Worked example: choosing from crystals of space group Cmmm by density

Here we search 15 crystals of space group Cmmm for a density of 6.397 g/cm³, allowing 0.100 g/cm³ either way. Every calculation is a vdW-DF-cx run in SIESTA, made for one candidate before moving on. The mean atomic mass of each candidate is already known and is given in the table below.

```
candidate,mean atomic mass (u)
TiNbO4,34
ZrSi,60
BiSbO4,66
S,32
HfTiSi2,71
ScAlIn2N4,45
TiTaSi2,71
Al3Au5,133
ZrHfO4,56
ZrV,71
InWO4,60
CaZnCu4,60
TiGeO4,31
VAl,39
YSc6InN8,37
```

We are guided by earlier results for crystals of space group Cmmm: within this group, a higher mean atomic mass mostly goes with a higher density. The first candidate is Al3Au5, whose density comes out at 13.437 g/cm³. Since the value is too high, we choose ZrHfO4, with a lower mean atomic mass of 56 u, and obtain 7.295 g/cm³. The straight line through the last pair of results reaches the target at a mean atomic mass of about 45 u. We therefore take ScAlIn2N4, whose mean atomic mass is 45 u, and find 6.452 g/cm³. This crystal is therefore the one we wanted, found after three runs.